## Crystals of space group I-4 screened for lattice parameter a

To identify a crystal with a lattice parameter a of 5.27 Å (tolerance 0.04 Å) among 12 crystals of space group I-4, candidates were calculated sequentially with PBEsol+U in VASP 6.6.1.

For all candidates the mean atomic mass is available in advance:

```
candidate	mean atomic mass (u)
AlGaCu2S4	44.0
Mg2SiGeP4	34.2
Zn2GaPN4	35.9
MgZnSiGeP4	39.3
AlGaCu2Se4	67.5
MnAlCdAgO4	45.8
ZnCu2GeTe4	96.9
MgZnAlCuTe4	86.3
Al2CuAuS4	55.3
Zn2SiGeP4	44.4
Cu2ZnSnSe4	78.4
AlGaCu2Te4	91.8
```

Earlier results for crystals of space group I-4 show that those with a higher mean atomic mass mostly have a larger lattice parameter a. This guides the choice of candidates. The search starts with Cu2ZnSnSe4, which gives 5.65 Å. The result exceeds the target. The next candidate has a lower mean atomic mass: Al2CuAuS4 (55.3 u), which gives 5.40 Å. From a straight line through the two most recent results, the target lies at a mean atomic mass of about 43.3 u. The next run is therefore AlGaCu2S4 (mean atomic mass 44.0 u), giving 5.28 Å. This crystal is the one sought, and the search ends.